This entry searches 10 crystals of space group R-3c for one with a Debye temperature of 472 K, within 3 K. Each candidate is calculated in turn with PBE in VASP.

The table below gives the known mean atomic mass for each candidate.

| candidate | mean atomic mass (u) |
|---|---|
| LaAlO3 | 42.8 |
| LaGaO3 | 51.3 |
| Sr3LiTaO6 | 49.7 |
| MgOsO3 | 52.5 |
| Y2O3 | 45.2 |
| Sr3LiNbO6 | 41.7 |
| In2O3 | 55.5 |
| Al2O3 | 20.4 |
| NbCuO3 | 40.9 |
| TaCuO3 | 58.5 |

The choice here is guided by earlier results for crystals of space group R-3c, where a higher mean atomic mass has mostly come with a lower Debye temperature.

A first calculation for Sr3LiTaO6 yields a Debye temperature of 391 K.

That is too low, so the next candidate has a lower mean atomic mass: LaAlO3, with 42.8 u. It gives 470 K.

The result falls within the tolerance, so this crystal is the answer and no more candidates need checking.